The question is at which biaxial strain in the (0001) plane the maximum zone-centre phonon frequency without LO shift of CaAl2Si2 (P-3m1) reaches 370 cm⁻¹, within 2 cm⁻¹. Calculations with PBE in Quantum ESPRESSO are used to answer it. It should be recorded that runs were possible at 0, +1, +2 and +3 % and at no other settings.

At 0 %, the result was 375 cm⁻¹. Because the first run was made at the extreme setting and its result was too high, the search can proceed in one direction only. The run at +1 % followed and gave 364 cm⁻¹. No available setting gives a result within the tolerance. The two settings on either side of the target of 370 cm⁻¹ are 0 % and +1 %, and the closer of them is 0 %, which gave 375 cm⁻¹. Linear interpolation between their results indicates a setting of about +0.5 %.